At what share of Ge replaced by C does the volume per atom of SiGe4Sn3 (P-43m) reach 15.0 Å³, to within 0.7 Å³? This question is addressed here by calculations with PBE in the unnamed code. The set of settings at which calculations were possible is limited to 0, 25, 50, 75 and 100 %.

A first run is made at 0 %, giving 27.8 Å³. A value that is too high at an extreme setting leaves only one direction open. Accordingly, 25 % was examined next, and it gave 23.9 Å³. A linear estimate from the last two runs places the target near 82 %. The closest setting that can be used is 75 %, and there the value is 17.5 Å³. On a linear estimate from the last two points, the target should be reached at roughly 95 %. At 100 %, the nearest setting available, the calculation gives 14.7 Å³. The target is thus reached within the tolerance, and the search ends here.